The question here is at which strain along [1-100] under uniaxial stress the density of Ta3Al3C5 (P6_3/mmc) reaches 9.399 g/cm³, within 0.004 g/cm³. I answered it with PBEsol calculations in GPAW 26.7.0. The calculations can only be done at -1, -0.5, 0, +0.5 and +1 %.

The first run, at 0 %, gives 9.360 g/cm³. So far the result is too low. Since stretching a crystal usually lowers its density, the next setting should be -1 %. The run with -1 % gives 9.399 g/cm³. The result matches 9.399 g/cm³ within the tolerance. So the search stops after two runs.